I looked for the strain along [001] under uniaxial stress at which the mean nearest-neighbour distance of Sc4InN5 (Immm) comes to 2.2110 Å, within 0.0007 Å, using LDA in VASP. We can only run the calculations at -1.2, 0, +1.2 and +2.4 %.

The first run, at 0 %, gives 2.2037 Å. The value so far is too low. Since stretching a crystal usually moves its atoms apart, the next run was +2.4 %, which gave 2.2115 Å. This lies within the tolerance of the target, which ends the search.